Biaxial strain in the (100) plane required for a target band gap in AgSbS2 (C2/c)

The aim is to find the biaxial strain in the (100) plane at which AgSbS2 (C2/c) has a band gap of 2.122 eV, to within 0.010 eV. Calculations were performed with HSE06@PBE using GPAW 26.7.0. Structural relaxation was carried out separately, with r2SCAN, before the properties were computed. The search is restricted to the computed settings, namely -2.4, -1.2, 0, +1.2 and +2.4 %.

The first run, at -1.2 %, gives 2.143 eV. The value is too high, and a single point does not indicate the direction of change. A second run at 0 % gives 2.156 eV. A linear estimate from the last two results places the target near -3.1 %. The closest setting, -2.4 %, gives 2.085 eV. For this entry no available setting is accepted. The target, 2.122 eV, falls between the results at -2.4 % and -1.2 %, two neighbouring settings, and neither is within the tolerance. The closest value, 2.143 eV, comes from -1.2 %. On a straight line between the two results the target corresponds to about -1.6 %.

The following table gives all runs described above, in the order in which they were made.

<table>
<tr><th>strain (%)</th><th>band gap (eV)</th></tr>
<tr><td>-1.2</td><td>2.143</td></tr>
<tr><td>0</td><td>2.156</td></tr>
<tr><td>-2.4</td><td>2.085</td></tr>
</table>